On the thickness of a film with (11-20) faces required for a target electron affinity in CaCN2 (R-3m)

At which thickness of a film with (11-20) faces the electron affinity of CaCN2 (R-3m) reaches 1.42 eV, within 0.01 eV, is determined below by a series of HSE06@PBE calculations in GPAW. The crystal structures had been relaxed beforehand with PBE. The available runs are restricted to the settings 3.7, 5.6, 7.4 and 9.3 Å.

The search starts at 3.7 Å, where the result is 1.64 eV.

Because the initial run was made at the extreme setting and its value was too high, the search could continue in one direction only. At 5.6 Å the value is 1.42 eV. The value is within the tolerance of the target, so the search stops here, after two runs in total.